### Picking one of the crystals that contain manganese by its Fermi velocity

Question: which of 11 crystals that contain manganese reaches a Fermi velocity of 2.8 ×10⁵ m/s, within 0.1 ×10⁵ m/s? Candidates are taken one by one and calculated with LDA in VASP. From previous calculations, the mean nearest-neighbour distances of the candidates are:

| candidate | structure | mean nearest-neighbour distance (Å) |
|---|---|---|
| MnCo | WC type | 2.3819 |
| MnCrAl2 | Heusler | 2.5310 |
| MnCoNi2 | C2/m | 2.3909 |
| MnIr | P4/mmm | 2.5715 |
| MnAgPtGe | F-43m | 2.6816 |
| MnBN2 | P-6m2 | 1.6113 |
| MnAg | CsCl type | 2.6869 |
| MnNi2Cu | Cmmm | 2.4512 |
| MnFeNi | P3m1 | 2.3496 |
| MnCrGa2 | Heusler | 2.5216 |
| MnAlAgPt | F-43m | 2.6504 |

The choice is guided by a trend seen earlier for crystals that contain manganese. Those with a larger mean nearest-neighbour distance mostly show a higher Fermi velocity.

The first candidate is MnBN2, with a Fermi velocity of 0.8 ×10⁵ m/s. Below the target. Next is MnFeNi, with a mean nearest-neighbour distance of 2.3496 Å, which is larger. The calculation gives 2.9 ×10⁵ m/s. MnFeNi meets the target with 2.9 ×10⁵ m/s, after two runs.